Matching a required Debye temperature within a set of crystals of space group R-3m

Out of 9 crystals of space group R-3m, the search looks for one with a Debye temperature of 537.0 K ± 10.0 K. Each candidate is calculated in turn with PET-OMat-S in UPET 0.3.1. Each candidate's volume per atom has already been calculated. The values are given in the table below.

| candidate | volume per atom (Å³) |
|---|---|
| Cu2PI | 18.3 |
| Zr4HfN5 | 12.0 |
| Sc2TeSe | 23.1 |
| Zr2Hf2NbN5 | 11.7 |
| Cu2SO | 11.8 |
| Li5Zr2 | 19.3 |
| KLi6Sc | 27.7 |
| Cr6GaSi | 12.5 |
| La2Al3Fe | 21.2 |

The search draws on a tendency seen in earlier results for crystals of space group R-3m, where those with a larger volume per atom mostly have a lower Debye temperature. The first calculation, for KLi6Sc, yields 235.4 K. Since the result is below target, Cr6GaSi is chosen for its smaller volume per atom of 12.5 Å³. It gives 533.1 K. With this result the target of 537.0 K is met within the tolerance, and this crystal is therefore the answer.